**Adjusting the share of P replaced by As to set the transverse speed of sound of LaP (rock salt)**

For LaP (rock salt), we search for the share of P replaced by As that brings the transverse speed of sound to 2.72 km/s within 0.02 km/s. Each run is a PBEsol calculation in VASP. For this question the available settings are 0, 25, 50, 75 and 100 %. Intermediate values cannot be run.

At 50 %, the first calculation gives 2.76 km/s. This is too high, and one run does not tell us which way to go, so a second run is made at 100 %. It gives 2.59 km/s.

Since the results at 50 % and 100 % bracket the target, the next run is at 75 %, between the two. This gives 2.67 km/s. No setting reaches the target of 2.72 km/s within the tolerance. The neighbouring settings 50 % and 75 % give results on either side of it, but neither is close enough. The closest is 50 %, with 2.76 km/s. A straight line between the two results reaches the target at about 61 %.

Below, the same runs are set out in a single table, in the order in which they were carried out.

| share replaced (%) | transverse speed of sound (km/s) |
|---|---|
| 50 | 2.76 |
| 100 | 2.59 |
| 75 | 2.67 |